Searching crystals of space group I4_1/a for a crystal with a chosen elastic constant C11

Among 10 crystals of space group I4_1/a, the search looks for one whose elastic constant C11 comes to 169.35 GPa, give or take 10.00 GPa, calculating candidates one by one with PET-OMAD-S in UPET 0.3.1. Previous calculations supply the starting point here, namely the mean nearest-neighbour distance of each candidate:

```
candidate	mean nearest-neighbour distance (Å)
VPO4	1.659
BiVO4	1.840
SbAsO4	1.846
WPbO4	1.930
SnSiO4	1.735
BiAsO4	1.852
SrWSe4	2.458
LaAsO4	1.861
VAlO4	1.744
HfGeO4	1.836
```

For crystals of space group I4_1/a, previous calculations show that those with a larger mean nearest-neighbour distance usually have a lower elastic constant C11, and the search makes use of this trend.

To start with, BiAsO4 is calculated and gives 201.41 GPa. Being too high, the result points towards a larger mean nearest-neighbour distance, so WPbO4 is tried next. Its mean nearest-neighbour distance is 1.930 Å, and it yields 106.45 GPa. A linear estimate places the target at a mean nearest-neighbour distance of around 1.878 Å, so the next candidate is LaAsO4, whose mean nearest-neighbour distance is 1.861 Å. It gives 169.68 GPa. With that, the target of 169.35 GPa is met within the tolerance, and the search has found its crystal after three runs.